The task was to find the strain along [010] under uniaxial stress at which the mean nearest-neighbour distance of Mg2Zn3CdO6 (Cm) reached 1.9896 Å, within 0.0006 Å. This was answered with calculations using PBEsol in VASP. Only the settings -3, -1.5, 0, +1.5 and +3 % were accessible to the calculations.

At -3 %, the first calculation gave 1.9802 Å.

The value at that point was too low. Since stretching a crystal usually moves its atoms apart, the next run used 0 %, which gave 1.9866 Å.

The last two runs, joined by a straight line, pointed to about +1.4 %. The next run was therefore made at +1.5 %, the nearest available setting, and gave 1.9893 Å.

That result was close enough to 1.9896 Å, so the search stopped after three runs.